The question here is which of the 12 crystals of space group Cmmm comes to a volume per atom of 13.455 Å³, to within 0.100 Å³. Calculations are done one candidate at a time, with revPBE in SIESTA. The table below gives the known mean atomic mass for every candidate.

```
candidate   mean atomic mass (u)
ZrGeO4                      38.0
MnFeF4                      31.1
ZrSiO4                      30.6
HfSiO4                      45.1
NbVO4                       34.6
TiWO4                       49.3
TiSiO4                      23.3
FeCoF4                      31.8
Al8Cu6IrRu                  55.7
Ti2SnPb3O9                  65.3
SnSiO4                      35.1
NbMo                        94.4
```

The choice was guided by earlier results for crystals of space group Cmmm: where the mean atomic mass is higher, the volume per atom is mostly larger as well.

1. A first calculation for HfSiO4 returns 10.538 Å³.
2. With the result too low, the next choice is Ti2SnPb3O9, which has a higher mean atomic mass (65.3 u). The calculation gives 13.394 Å³.

The search ends with this crystal, whose result is within the tolerance.